# Finding the share of In replaced by Ga that gives AlIn3O6 (R3) its wanted density

At which share of In replaced by Ga does the density of AlIn3O6 (R3) reach 6.53 g/cm³, within 0.04 g/cm³? Calculations with MACE-MPA-0 in MACE answer this. Only the settings 0, 33.3, 66.7 and 100 % are available for a run, and the search stays within them.

Starting at 33.3 %, we find 6.38 g/cm³. Too low, and with only one run we cannot yet choose a direction. At 0 %, the second run yields 6.52 g/cm³. That is close enough to the target of 6.53 g/cm³, and the search ends here.